## Selection of a crystal with a required Young's modulus from crystals of space group R3m

From a set of 12 crystals of space group R3m, a crystal with a Young's modulus of 37 GPa (tolerance 9 GPa) is sought. The calculations are carried out with PBE in the unnamed plane-wave code, for one candidate at a time. The following table lists the mean nearest-neighbour distance of the candidates, taken from previous calculations.

```
candidate	mean nearest-neighbour distance (Å)
InAlSb2	2.737
Sc3AlInN5	2.217
Cd3Hg2Se2S3	2.599
AlGa2In2Sb5	2.738
V2MnCoP2	2.296
NbCu3SeS3	2.348
Al2GaIn2P5	2.417
HgSnCO	2.109
V2MnCoAs2	2.359
NaSc3HgSb3As	2.782
V2MnCoSb2	2.471
AlGaIn5N7	2.070
```

Previous results for crystals of space group R3m suggest that the Young's modulus is mostly lower when the mean nearest-neighbour distance is larger, and the candidates are chosen accordingly.

Calculated first, NbCu3SeS3 gives a Young's modulus of 61 GPa.

With the value too high, V2MnCoAs2 is chosen next for its larger mean nearest-neighbour distance of 2.359 Å. The calculation returns 215 GPa.

The result for V2MnCoAs2 runs against the expected trend, moving away from the target. The mean nearest-neighbour distance therefore offers only partial guidance, and the search continues. With the value too high, AlGa2In2Sb5 is chosen next for its larger mean nearest-neighbour distance of 2.738 Å. The calculation returns 59 GPa.

That is too high, so the next candidate has a larger mean nearest-neighbour distance: NaSc3HgSb3As, at 2.782 Å. It gives 29 GPa.

This lies within the tolerance around the target of 37 GPa, so this crystal is the one sought. The search required four runs.